The aim is to find the biaxial strain in the (001) plane at which the in-plane stress of TiTaSiGe (Pmmm) reaches −1.984 GPa, to within 0.400 GPa. Calculations with PBEsol in VASP 6.6.1 are used for this. The choice of setting is confined to -2, -1, +1 and +2 %.

At +1 %, the first result is 1.893 GPa.

Current value: too high. As more stretching needs more tensile stress, the search turns to −2 %, which returns −3.871 GPa.

Drawing a straight line through the last two results gives about −1.0 %, so the next run is at −1 %, the nearest setting. It gives −2.055 GPa.

That meets the target of −1.984 GPa within the tolerance, and the search stops after three runs.